Sought: the strain along [11-20] under uniaxial stress at which MoS2 (P6_3/mmc) has an isotopically pure lattice thermal conductivity at 300 K of 75.75 W/(m K), within 0.30 W/(m K). Calculations with r2SCAN+D3(BJ) in VASP. Calculations can be run at -1, 0, +1 and +2 % and at no other settings.

At +1 % the value is 78.19 W/(m K). Too high, direction unknown from one run. Second run at 0 % gives 80.61 W/(m K).

A straight line through the last two runs reaches the target at about +2.0 %. The nearest available setting, +2 %, gives 75.86 W/(m K). The search is complete after three runs, as this result lies within tolerance.

All runs, in the order made:

\begin{tabular}{lr}
\hline
strain (\%) & lattice thermal conductivity at 300 K, single isotopes (W/(m K)) \\
\hline
1 & 78.19 \\
0 & 80.61 \\
2 & 75.86 \\
\hline
\end{tabular}